The question is which pressure gives CaMg2Bi2 (P-3m1) a longitudinal speed of sound of 3.675 km/s, within a tolerance of 0.020 km/s. Each step is a calculation with PET-OMAD-S, carried out in UPET. Runs are available at 0, 1, 2 and 4 GPa and at no other settings.

Starting at 4 GPa, the calculation returns 3.750 km/s.

The search began at the edge of the range, where the result turned out too high. That narrowed the options to settings on one side only, and the following run, with 2 GPa, gives 3.688 km/s. With that, the target of 3.675 km/s is met within the tolerance, and two runs turned out to be enough.